**Matching a required elastic constant C33 within a set of crystals of space group R-3m**

Candidates: 11 crystals of space group R-3m. Wanted: an elastic constant C33 of 67 GPa, allowing 9 GPa. Each is calculated in turn with SevenNet-l3i5 in SevenNet 0.13.0. The candidates and their mean nearest-neighbour distances, known from earlier runs:

| candidate | mean nearest-neighbour distance (Å) |
|---|---|
| Li4Zn2SnPb | 2.79 |
| Ca3La3Pb2 | 3.59 |
| FePdSi4 | 2.32 |
| Na2HCl | 2.65 |
| CsBiF4 | 2.45 |
| GaCu2Ag4Si | 2.72 |
| MgGeN2 | 2.10 |
| ZrGeN2 | 2.32 |
| Al4CoAg | 2.42 |
| Al4CoIr2 | 2.54 |
| Mn3Ni3Ge2 | 2.42 |

In earlier results for crystals of space group R-3m, a lower elastic constant C33 was mostly found together with a larger mean nearest-neighbour distance. This steers the choice. For GaCu2Ag4Si, taken first, the calculated elastic constant C33 is 149 GPa. That is above the target. Moved to a larger mean nearest-neighbour distance with Li4Zn2SnPb, at 2.79 Å. Result: 65 GPa. Match found: this is the crystal that was looked for. Search closed.